We want the biaxial strain in the (0001) plane at which ZnS (wurtzite) has a volume per atom of 19.398 Å³, give or take 0.020 Å³. To find it we run Stillinger-Weber calculations with LAMMPS. Now, runs can be done at -2.4, -1.6, -0.8 and 0 %, but not at any other setting.

Beginning at 0 %, the result is 19.749 Å³. What we have so far is too high. Physics helps here: stretching a crystal usually gives it more volume. Following that, the next setting is -0.8 %, and it gives 19.614 Å³.

Drawing a straight line through the last two points puts the target near -2.08 %, so we go to -2.4 %, the closest available setting, and get 19.387 Å³. That result is within the tolerance, and the search ends.